Calculations with r2SCAN in GPAW are used to find the biaxial strain in its plane that gives GaInSe2 (single layer) a mean nearest-neighbour distance of 2.581 Å, with a tolerance of 0.001 Å. Runs are available at 0, +0.75, +1.5 and +2.25 % and at no intermediate or further settings.

The first calculation is done at +0.75 % and gives 2.568 Å.

The result so far is too low. Since stretching a crystal usually moves its atoms apart, the next run used +2.25 %, which gave 2.581 Å. This is within the tolerance, so the search ends after two runs.